Matching a wanted band gap with one of the crystals that contain scandium

To find which of 11 crystals that contain scandium has a band gap of 1.2 eV, within 0.2 eV, we run r2SCAN calculations in VASP 6.6.1 on one candidate at a time. The table below lists the mean nearest-neighbour distance of every candidate, taken from earlier calculations.

```
candidate	structure	mean nearest-neighbour distance (Å)
ScGaIn4N6	Cm	2.0600
ScPO4	Cmmm	1.7597
ScAuO2	R-3m	2.0658
Sc2Ir	I4/mcm	2.7794
Y2ScInN4	Cccm	2.3426
YSc2N3	P2/m	2.2980
ScAl	Fd-3m	2.9260
YScB2O6	R-3	1.5448
LuScO3	P2_1/m	2.0962
Sc3Al3GaB5N12	P31m	1.7002
ScAuSn	P6_3/mmc	2.8512
```

We can use a trend from earlier results: in crystals that contain scandium, a larger mean nearest-neighbour distance usually comes with a smaller band gap.

1. Candidate one is ScAuO2, and its band gap is 2.2 eV.
2. Since the value is too high, the next candidate has a larger mean nearest-neighbour distance: Y2ScInN4 with 2.3426 Å, giving 1.2 eV.

This crystal meets the target within the tolerance, and the search ends after two runs.